# Crystals of space group I2_12_12_1 that contain phosphorus: looking for a given band gap

Using LDA in CP2K 2026.2, we calculate the band gap of candidates from a set of 8 crystals of space group I2_12_12_1 that contain phosphorus, one at a time, until one lies within 0.040 eV of 1.262 eV. Earlier calculations give the volume per atom for each of the candidates, as listed below.

```json
[
  {"candidate": "AlBPN", "volume per atom (Å³)": 10.9},
  {"candidate": "MgSiAsP", "volume per atom (Å³)": 21.6},
  {"candidate": "CdAsP", "volume per atom (Å³)": 22.6},
  {"candidate": "MgGeAsP", "volume per atom (Å³)": 22.7},
  {"candidate": "CdGeAsP", "volume per atom (Å³)": 22.9},
  {"candidate": "PNO", "volume per atom (Å³)": 12.1},
  {"candidate": "MgPbAsP", "volume per atom (Å³)": 26.5},
  {"candidate": "MgSnAsP", "volume per atom (Å³)": 25.4}
]
```

Earlier results for crystals of space group I2_12_12_1 that contain phosphorus show that those with a larger volume per atom mostly have a smaller band gap. We use this to guide the choice. The search begins with CdGeAsP. Its band gap is 0.349 eV. That is too low, so we move to a crystal with a smaller volume per atom: MgSiAsP, at 21.6 Å³. It gives 1.301 eV. Its value is close enough to 1.262 eV, which makes it the crystal we wanted. The search took two runs.